The biaxial strain in the (001) plane giving Cr3Si (Pm-3n) a density of 6.61 g/cm³ (within 0.01 g/cm³) is sought. Each run uses MACE-MPA-0 in MACE. Runs are available only at 0, +1, +2 and +3 %.

At 0 %: 6.71 g/cm³. +1 % was chosen next because stretching a crystal usually lowers its density and the value so far is too high. It gives 6.61 g/cm³. This is within the tolerance around the target of 6.61 g/cm³, so the search ends here after two runs.